Using LDA in SIESTA 5.4.2, we calculate the minimum direct gap of 9 crystals that contain lead one at a time until one reaches 0.245 eV, within 0.060 eV. For each candidate, the table below lists the mean nearest-neighbour distance obtained in earlier calculations.

```
candidate         structure  mean nearest-neighbour distance (Å)
PbZrO3     cubic perovskite                               2.2279
SnPbTe2                R-3m                               3.1555
SnPb4Te4S               R3m                               3.1118
ZrPbSeO2             P4/mmm                               2.3557
MgSnPbBr6              P312                               2.7440
SnPbP2                 P3m1                               2.5568
SnPbO2                 P4mm                               2.2408
PbTiO3                 P4mm                               2.0261
HgPbSeS                P3m1                               2.6361
```

For crystals that contain lead, earlier results indicate that the minimum direct gap is mostly smaller where the mean nearest-neighbour distance is larger. This relation helps in choosing which candidate to try.

Starting with SnPbP2, we obtain a minimum direct gap of 0.730 eV. Since the value is too high, we move to a crystal with a larger mean nearest-neighbour distance, namely MgSnPbBr6 at 2.7440 Å. Its result is 1.856 eV. The result for MgSnPbBr6 moved away from the target, against the rule of thumb, so the mean nearest-neighbour distance is evidently not all that matters. The search continues. Being above the target, this result leads us to SnPbTe2, which has a larger mean nearest-neighbour distance of 3.1555 Å. The calculation returns 0.278 eV. That crystal meets the target within the tolerance, so the search concludes here, having taken three runs.